Target volume per atom of Si5SnC6 (Pm): scan over biaxial strain in the (001) plane

The volume per atom of Si5SnC6 (Pm) was to be brought to 11.169 Å³, within 0.030 Å³, by choice of the biaxial strain in the (001) plane. The runs used PBEsol in VASP 6.6.1. Only the settings -1.5, -0.75, 0, +0.75 and +1.5 % were available for the runs.

The run at +1.5 % came first and gave 11.491 Å³. The next setting, +0.75 %, was chosen on the side indicated by the fact that stretching a crystal usually gives it more volume, as the value so far was too high. It gave 11.344 Å³. A straight line through the last two runs reached the target at about -0.14 %. The nearest setting available, 0 %, gave 11.184 Å³. The value lay within the tolerance, which ended the search.